### Searching films that contain selenium for a given electron affinity

Goal: an electron affinity of 3.94 eV, with a tolerance of 0.05 eV. Candidates: 9 films that contain selenium. Method: WC in GPAW 26.7.0, one crystal per run. The crystal structures were relaxed beforehand with r2SCAN. Earlier calculations give the band gap of each candidate:

```
candidate         crystal structure    film  band gap (eV)
Tl3AsSe2S(010)                   Cm  14.4 Å          1.007
Ca2TeSe(11-20)                  R3m   9.5 Å          2.398
MgPbSe2(11-20)                 R-3m   8.1 Å          1.720
In2AgAsSe2(100)               I-4m2   4.3 Å          0.281
GaTlSe2(100)                 I4/mcm   4.0 Å          0.844
ZnCdTeSe(11-20)                 R3m   6.4 Å          1.512
CdSe(10-10)                wurtzite  11.4 Å          1.103
Zn2BeSeS2(11-20)               P3m1   7.5 Å          2.665
Zn4TeSe2S(100)                I-42m  11.4 Å          0.732
```

Among films that contain selenium, those with a larger band gap mostly have a smaller electron affinity, according to earlier results. The choice follows that.

The first candidate is GaTlSe2(100). Its electron affinity comes out as 4.57 eV.

Above target, so MgPbSe2(11-20) is chosen for its larger band gap of 1.720 eV. It yields 3.45 eV.

Linear estimate from the last two results: a band gap near 1.337 eV. Of the remaining candidates, ZnCdTeSe(11-20), at 1.512 eV, comes nearest. Result: 3.95 eV.

With this result, the crystal sought is identified.